**Selecting from crystals that contain molybdenum by minimum direct gap**

This search goes through 10 crystals that contain molybdenum to find one with a minimum direct gap of 0.920 eV within 0.040 eV. The calculations use r2SCAN in GPAW, one crystal at a time. The crystal structures used here had been relaxed beforehand with rev-vdW-DF2. Each candidate's mean atomic mass, which is known beforehand, is given below.

| candidate | structure | mean atomic mass (u) |
|---|---|---|
| WMoS4 | P-3m1 | 68.01 |
| WMo3O12 | Cm | 41.48 |
| MoSe2 | P6_3/mmc | 84.63 |
| WMoTe4 | C2/m | 131.70 |
| W3MoTe4Se4 | P3m1 | 122.81 |
| W3MoTe2Se6 | P-6m2 | 114.71 |
| Mo2TeSeS2 | P3m1 | 77.10 |
| MoS2 | P6_3/mmc | 53.36 |
| W3MoTe2Se6 | Pm | 114.71 |
| Mo2Te3Se | P3m1 | 108.95 |

Earlier results for crystals that contain molybdenum show that those with a higher mean atomic mass mostly have a smaller minimum direct gap. This guides the choice of the next candidate.

A first calculation, for W3MoTe2Se6 (P-6m2), yields 0.563 eV.

To bring the value up, we go to a lower mean atomic mass. The candidate Mo2Te3Se, at 108.95 u, gives 0.875 eV.

That is below the target, so we choose MoSe2, whose mean atomic mass of 84.63 u is lower. It gives 1.504 eV.

The search ends here without a match. Based on the results so far and the rule that guided the search, the wanted crystal should have a mean atomic mass between 84.63 u and 108.95 u, but none of the untried candidates falls in that range. The closest result came from Mo2Te3Se, at 0.875 eV.